### Transverse speed of sound of GaAlSb2 (Cm) as a function of share of Sb replaced by As

The question addressed here is at which share of Sb replaced by As the transverse speed of sound of GaAlSb2 (Cm) comes to 2.86 km/s within 0.03 km/s. Calculations with PBE in the unnamed code provide the answer. Runs can be carried out at 0, 25, 50, 75 and 100 %, and at no other setting.

At 100 %, the initial run gives 3.05 km/s. The value from the first run, made at the end of the available range, is too high. The search accordingly moves to the settings that remain on one side, beginning with 75 %, which gives 2.87 km/s. The result therefore matches the target of 2.86 km/s within the tolerance, and no further runs are needed.